Using PySCF 2.15.1 with revPBE, I looked for the biaxial strain in the (001) plane at which the density of states near the Fermi level of CdTe (rock salt) came to 0.384 states/eV per atom, allowing a deviation of 0.004 states/eV per atom. Before these runs, the structures had already been relaxed with r2SCAN. I was limited to runs at -4.5, -3, -1.5 and 0 %, so no intermediate settings were tried.

The starting point was 0 %, and the run there gave 0.421 states/eV per atom.

The result from the first run, made at an end setting, was too high. Because no setting existed past that end, the search could only continue in one direction, and −3 % gave 0.382 states/eV per atom. The result was within the tolerance, which ended the search after two runs.